We search 9 crystals that contain molybdenum for a density of 14.322 g/cm³, allowing a deviation of 0.100 g/cm³. The calculations, one candidate at a time, use LDA in VASP. The following table shows the known mean atomic mass of all candidates.

```
candidate  structure  mean atomic mass (u)
WMoTe2S2       P-6m2                   100
Ti4MoN5        P-6m2                    36
NbMo          P4/mmm                    94
VMoC           I-4m2                    53
TiMoTeS3        P3m1                    61
TaMo            Cmmm                   138
PtMoTe2S2      P-6m2                   102
MoP           I4_1md                    63
AlMo3          Pm-3n                    79
```

We can guide the search with a trend seen in earlier results for crystals that contain molybdenum: where the mean atomic mass is higher, the density is mostly higher as well. We begin the search with VMoC, obtaining a density of 7.708 g/cm³. Since we are below the target, the next candidate should have a higher mean atomic mass. We choose PtMoTe2S2, whose mean atomic mass is 102 u, and get 8.211 g/cm³. Because the value is below the target, we look for a higher mean atomic mass and take TaMo (138 u). Its result is 14.309 g/cm³. This crystal is therefore the one we were looking for, and the search ends here.